Tuning the band gap of W3MoSe8 (single layer) by biaxial strain in its plane

The aim is to find the biaxial strain in its plane at which W3MoSe8 (single layer) has a band gap of 1.277 eV, within 0.020 eV. Method: LAK in VASP. The crystal structures were relaxed beforehand with r2SCAN. Calculations can be done at 0, +1, +2 and +3 % and at no other setting.

The search starts at 0 %, with a result of 1.643 eV. Starting at the extreme setting left a value that is too high. Every remaining setting lies on one side. The next run uses +2 % and gives 1.440 eV.

A straight line through the two latest runs points to about +3.6 %. The run at +3 %, closest to it, gives 1.281 eV. The result lies within the tolerance, so no further run is needed.